### The biaxial strain in the (100) plane that gives Sr2Ca2As2O (Cmm2) a chosen volume per atom

For Sr2Ca2As2O (Cmm2), the volume per atom depends on biaxial strain in the (100) plane. The aim is a value of 25.22 Å³, within 0.07 Å³. The calculations are done with PBEsol in VASP. The settings at which a calculation may be performed are restricted to -2, -1, 0, +1 and +2 %.

The first run is at 0 %. It gives 24.55 Å³.

So far the result was too low. It is known that stretching a crystal usually gives it more volume. That pointed to +2 % as the next setting. The run gave 25.26 Å³.

This is within the tolerance. The search ends here.

For exactly 25.22 Å³, interpolation between the runs gives about +1.89 %.